The aim is to find, among 10 crystals of four elements, a crystal whose shear modulus is 39 GPa within 2 GPa. Each candidate is calculated in turn with SevenNet-0 in SevenNet.

Previous calculations give the volume per atom of all candidates. They are shown in the following table.

```
candidate         volume per atom (Å³)
La2ZrPbO6 (R-3)                   16.8
CsTiSeO (Pmm2)                    27.6
Na2YTe2F (Cmmm)                   29.3
KTiSn2O6 (Amm2)                   19.8
Ge3SnPb3C (Cm)                    28.9
W2MoSi5Ge (Cm)                    14.0
CoPdPt6Si8 (Pm)                   14.9
NiPtRu2Si4 (Pm)                   13.8
ScAlIn2N4 (P3m1)                  14.3
SiGeSn2N4 (Pma2)                  13.8
```

For crystals of four elements, earlier results link the volume per atom to the shear modulus. Those with a larger volume per atom mostly have a lower shear modulus. The search makes use of this trend.

Candidate 1 is W2MoSi5Ge. Its shear modulus is 59 GPa. Too high a result calls for a larger volume per atom. The candidate KTiSn2O6, at 19.8 Å³, gives 14 GPa. A straight line through the last two results puts the target at a volume per atom of about 16.6 Å³. Of the remaining candidates, La2ZrPbO6 comes nearest, with 16.8 Å³. It gives 40 GPa. This value is within the tolerance. The search ends with this crystal, after three runs.